**Finding the strain along [0001] under uniaxial stress that gives CoNiSi4 (R-3m) the density we want**

We now use MACE 0.3.16 and MACE-MPA-0 to find out at what strain along [0001] under uniaxial stress the density of CoNiSi4 (R-3m) comes to 4.75 g/cm³, allowing a tolerance of 0.01 g/cm³. Runs are possible at 0, +1.5, +3 and +4.5 %, and at no other settings in between or beyond these.

The first run, at +3 %, gives 4.78 g/cm³.

At the moment the value is too high. It helps to recall that stretching a crystal usually lowers its density. Following this, we choose +4.5 %, and the result is 4.75 g/cm³. That falls within the tolerance, and the search is complete.